So we have 14 crystals that contain silicon to pick from. Target density: 6.607 g/cm³, tolerance 0.400 g/cm³. Calculations are r2SCAN+SOC in the unnamed plane-wave code, one crystal at a time. The table lists the mean atomic mass for each candidate. We have those numbers already.

```
candidate     structure  mean atomic mass (u)
Re2SiGe            P2_1                   118
CoSi               Pnma                    44
Zr3MoSi2           Fmm2                    71
MoSi2C3            P3m1                    31
Zr3WSi2            Fmm2                    86
MgSiSbAs     I2_12_12_1                    62
Ta3NbSi2           Fmm2                   115
W4Si7Ge            Imm2                    84
Ca3SiTe           P-6m2                    55
Cu3Si            I4/mmm                    55
SiGeN2            I-42d                    32
Pt4SiGe          P4/mmm                   147
Lu2AlSi2           Immm                    87
MgCuAgSiSe4         I-4                    67
```

For crystals that contain silicon, a higher mean atomic mass mostly goes with a higher density. That is what earlier results show. So it guides our choice.

The first run is MoSi2C3, and it gives 4.658 g/cm³. Too low. So next we want a higher mean atomic mass. That's CoSi, at 44 u. It gives 6.365 g/cm³. That is close enough to 6.607 g/cm³. We are done after two runs.